Which of 11 crystals of space group P-3m1 has a volume per atom of 26.625 Å³, within 0.700 Å³? I worked through them one at a time with SCAN calculations in VASP. Here are the candidates with their known mean atomic mass:

```
candidate,mean atomic mass (u)
Sr2CaSe3,75
Sn3Se2S,91
LaLuAl2O6,46
Sr2CaO3,44
TaNbC,95
Sr2Li2Mg2O5,29
Sr2CaTe3,100
Ta4W5,183
Sr2CaS3,52
Al3Pd2,59
CsAu3S2,131
```

Earlier results for crystals of space group P-3m1 suggest that the volume per atom is mostly larger when the mean atomic mass is higher. That guided my choice. I began with LaLuAl2O6. Its volume per atom comes out at 12.281 Å³. The value is too low, so CsAu3S2 is tried next for its higher mean atomic mass of 131 u. It gives 29.328 Å³. A linear estimate from the last two results gives a mean atomic mass of roughly 118 u, so I went with Sr2CaTe3 (100 u), the closest left, and got 35.886 Å³. That result for Sr2CaTe3 goes against the trend, so the mean atomic mass alone doesn't decide it. I continued from this point. With the value too high, the next candidate is Sr2CaS3, with a lower mean atomic mass (52 u). It yields 25.954 Å³. That matches 26.625 Å³, so this is the crystal I was after, found in four runs.